Using VASP 6.6.1 with r2SCAN, runs for SiO2 (C2) at different values of biaxial strain in the (001) plane are made until the density comes within 0.007 g/cm³ of 2.025 g/cm³. Of all possible settings, only -4.5, -3, -1.5 and 0 % can be used in a run.

A first run is made at 0 % and gives 1.949 g/cm³. Current result is too low, and stretching a crystal usually lowers its density. That points to -1.5 %, which comes out at 1.981 g/cm³. Fitting a straight line to the last pair of runs points to about -3.6 %. At -3 %, the nearest setting on offer, the result is 2.027 g/cm³. This meets the tolerance. Search finished.